# HfB2 (P6/mmm): finding the strain along [0001] under uniaxial stress that gives a target density

We sought the strain along [0001] under uniaxial stress at which the density of HfB2 (P6/mmm) reaches 10.97 g/cm³, within 0.01 g/cm³. The density was calculated with CHGNet 0.3.0 in the chgnet package. Only 0, +1, +2 and +3 % are available as settings for the runs.

The run at 0 % gives 11.09 g/cm³. It is known that stretching a crystal usually lowers its density. The result so far was too high, so the next setting was +2 %. This gave 11.01 g/cm³. From a straight line through the last two results, the target lies at about +3.0 %. At +3 %, the closest setting, the value is 10.97 g/cm³. At +3 %, the value of 10.97 g/cm³ meets the target of 10.97 g/cm³.